Using SIESTA 5.4.2 with PBEsol, we calculate the density of 12 crystals that contain zirconium, one at a time, looking for a value of 10.171 g/cm³ within 0.100 g/cm³. Each candidate is listed below together with its mean atomic mass, which is known in advance.

| candidate | mean atomic mass (u) |
|---|---|
| Zr2TiO6 (P-3m1) | 36.26 |
| Zr2Nb2C3N (R-3m) | 52.29 |
| ZrHfSi2 (Pmn2_1) | 81.47 |
| Ba2CaZrHf2O9 (Amm2) | 60.46 |
| Zr2HfO6 (P-3m1) | 50.77 |
| Zr2CN (R-3m) | 52.12 |
| ZrAlPd2 (Heusler) | 82.76 |
| Zr3Hf2C5 (R-3m) | 69.07 |
| ZrIn2S2N2 (P-6m2) | 59.00 |
| ZrHf (R-3m) | 134.86 |
| ZrHfH4 (C2/m) | 45.62 |
| ZrHf2TiSi4 (Pm) | 76.05 |

For crystals that contain zirconium, previous calculations suggest that the mean atomic mass and the density tend to rise together. We choose the next candidate on that basis.

First, Zr2HfO6 is calculated, giving a density of 7.799 g/cm³. To bring the value up, we pick a crystal with a higher mean atomic mass: ZrHfSi2, at 81.47 u. This gives 7.939 g/cm³. Since the value is too low, we try ZrHf, whose mean atomic mass is higher at 134.86 u. The result is 10.192 g/cm³. This is the crystal we were looking for, so the search stops here.